Target: a lattice parameter b of 6.87 Å for SnPbSe3 (single layer), within 0.02 Å. The share of Se replaced by S is varied. Runs use rev-vdW-DF2 in VASP. Runs are available only at 0, 16.7, 66.7, 83.3 and 100 %.

The search starts at 66.7 %. The result is 6.70 Å.

The result is too low. One point does not give a direction. So the next run is at 0 %, giving 6.92 Å.

A straight line through the two latest runs meets the target at about 15 %. At 16.7 %, the nearest setting, the run gives 6.87 Å.

That is close enough to 6.87 Å. Search done after three runs.